**Finding the strain along [1-100] under uniaxial stress at which SrCaO2 (P-6m2) reaches a set volume per atom**

I want the strain along [1-100] under uniaxial stress at which SrCaO2 (P-6m2) has a volume per atom of 15.17 Å³, to within 0.01 Å³. The runs are PBEsol calculations in GPAW 26.7.0. I can only run the calculations at -1, 0, +1 and +2 %.

Starting point: 0 %, giving 15.10 Å³. The value so far is too low. Since stretching a crystal usually gives it more volume, I moved to +2 %, which gives 15.26 Å³. Taking the last two points as a straight line puts the target at roughly +0.9 %, so I go to +1 %, the nearest setting. It gives 15.17 Å³. Close enough to 15.17 Å³. I stop the search after three runs.